## Locating the wanted longitudinal speed of sound among crystals of space group Imm2

Goal: a longitudinal speed of sound of 5.9 km/s, within 0.1 km/s, among 13 crystals of space group Imm2. One candidate per run, calculated with PET-MAD-S 1.6 in UPET.

The mean nearest-neighbour distance of every candidate is known from earlier calculations and is listed below.

```
candidate    mean nearest-neighbour distance (Å)
Al2Ga2InP5                                 2.388
TaNbAs2                                    2.618
Al2Ga2InN5                                 1.947
Si4GePb                                    2.443
Ga2In3N5                                   2.016
ZnHg2S3                                    2.412
MgBe4Se4S                                  2.246
GaIn4Sb5                                   2.761
Al3B2As3P2                                 2.231
Ga5P4N                                     2.203
Cu2GeTe3                                   2.567
Al2Ga2InAs5                                2.479
GaIn2Sb3                                   2.716
```

Earlier results for crystals of space group Imm2 indicate that those with a larger mean nearest-neighbour distance mostly have a lower longitudinal speed of sound, and the search uses this. First, Al2Ga2InN5 is calculated. Its longitudinal speed of sound is 7.7 km/s. Too high. A candidate with a larger mean nearest-neighbour distance is next, MgBe4Se4S (2.246 Å), which gives 5.9 km/s. MgBe4Se4S gives 5.9 km/s, which meets the target of 5.9 km/s. The search took two runs.